## Screening crystals of space group P3m1 by elastic constant C11

Among 8 crystals of space group P3m1, one with an elastic constant C11 of 135.12 GPa is sought. The tolerance is 3.00 GPa. Candidates are calculated one after the other with r2SCAN+rVV10 in the unnamed plane-wave code. The table below shows the mean nearest-neighbour distance for each candidate. These values come from earlier calculations.

```
candidate   mean nearest-neighbour distance (Å)
Pb3TeSeS                                 3.0584
ZnGe2SnO5                                2.0040
GaInP2                                   2.4059
InGe2BiS5                                2.5968
Mo4Te3Se4S                               2.5622
ZrSeS                                    2.6216
Al4TeSe2S                                2.4710
Zr2SeS3                                  2.5861
```

Earlier results for crystals of space group P3m1 show a trend. Those with a larger mean nearest-neighbour distance mostly have a lower elastic constant C11. This guides the choice. The rule applies only to crystals of space group P3m1.

The first candidate is Mo4Te3Se4S. Its elastic constant C11 comes out at 165.37 GPa.

Too high. The next pick is ZrSeS, whose mean nearest-neighbour distance is larger, at 2.6216 Å. The result is 130.63 GPa.

The result is too low. Next comes Zr2SeS3, with a smaller mean nearest-neighbour distance of 2.5861 Å. Its value is 135.88 GPa.

This crystal is the one sought. The search ends.